The volume per atom of PbZrO3 (Amm2) is to be brought to 14.843 Å³, within 0.020 Å³, by choosing the biaxial strain in the (001) plane. PET-OMat-S calculations in UPET are used. Runs can be made at -3, -2, -1 and 0 % only.

At 0 %, the first result is 14.995 Å³. The last result was too high. In general, stretching a crystal usually gives it more volume. This led to -2 % as the next setting, with a result of 14.705 Å³. A straight line through the last two runs reaches the target at about -1.0 %. The nearest available setting is -1 %. It gives 14.839 Å³. The result lies within the tolerance. No further runs were needed.

The runs are collected in the table below. They are listed in the order in which they were carried out.

```
strain (%)  volume per atom (Å³)
0                         14.995
-2                        14.705
-1                        14.839
```